For a set of 10 crystals that contain tin, the task is to find one with a density of states near the Fermi level of 0.449 states/eV per atom, within 0.040 states/eV per atom. Candidates are calculated one by one with WC in GPAW. The crystal structures had been relaxed with PBE before these calculations. For every candidate, the mean atomic mass is known beforehand, as shown below.

| candidate | structure | mean atomic mass (u) |
|---|---|---|
| SnGeSiC | R3m | 58 |
| TaFeSn2O6 | P4/mmm | 57 |
| In2Au3Sn2 | C2/m | 151 |
| In2Ni3Sn2 | C2/m | 92 |
| SiSn | I-4m2 | 73 |
| SnPbBiSb | R3m | 164 |
| Ta2GeSn | P3m1 | 138 |
| V2GeSn | P3m1 | 73 |
| Ge5Sn | R32 | 80 |
| Si5Sn2Pb | Cmm2 | 73 |

Earlier results for crystals that contain tin show that those with a higher mean atomic mass mostly have a higher density of states near the Fermi level. This was used to guide the choice of the next candidate. The first candidate is SnGeSiC, and its density of states near the Fermi level comes out as 0.052 states/eV per atom. Since the value is too low, the next candidate is Ge5Sn, with a higher mean atomic mass of 80 u. Its result is 0.501 states/eV per atom. Too high, so a crystal with a lower mean atomic mass is tried: SiSn, at 73 u, which gives 0.421 states/eV per atom. The search stopped here, since this crystal gives the required value within the tolerance.